## Crystals of the Cu3Au type that contain palladium: locating a crystal with a chosen lattice parameter a

We look among 9 crystals of the Cu3Au type that contain palladium for one with a lattice parameter a of 4.01 Å, within 0.01 Å. The lattice parameter a is calculated for one candidate at a time, with MACE-MPA-0 in MACE 0.3.16.

For each candidate, the known mean atomic mass is given below.

| candidate | mean atomic mass (u) |
|---|---|
| PdMo3 | 98.6 |
| Au3Pd | 174.3 |
| VPd3 | 92.6 |
| HfPd3 | 124.4 |
| PdRu3 | 102.4 |
| Li3Pd | 31.8 |
| Cu3Pd | 74.3 |
| Ag3Pd | 107.5 |
| ScPd3 | 91.1 |

This trend holds for crystals of the Cu3Au type that contain palladium in earlier results: a higher mean atomic mass mostly means a larger lattice parameter a. It guides the next choice.

For VPd3, the first candidate, the lattice parameter a is 3.91 Å. Below the target, the search moves to a higher mean atomic mass and takes HfPd3 (124.4 u). This gives 4.01 Å. This crystal is the one sought, and the search stops.